Dependence of the volume per atom of ZrHfCo6B (P4mm) on biaxial strain in the (100) plane

The search determines the biaxial strain in the (100) plane at which the volume per atom of ZrHfCo6B (P4mm) reaches 11.66 Å³ to within 0.03 Å³, using PET-OMat-S calculations in UPET. Results are available solely for -3.6, -2.4, -1.2 and 0 %.

A first calculation at 0 % yields 12.03 Å³. The value so far is too high. Since stretching a crystal usually gives it more volume, the next run uses -1.2 %, which gives 11.84 Å³.

By a straight line through the two latest runs, the target lies at about -2.3 %, so -2.4 % is next, giving 11.66 Å³. This meets the target within the tolerance and concludes the search.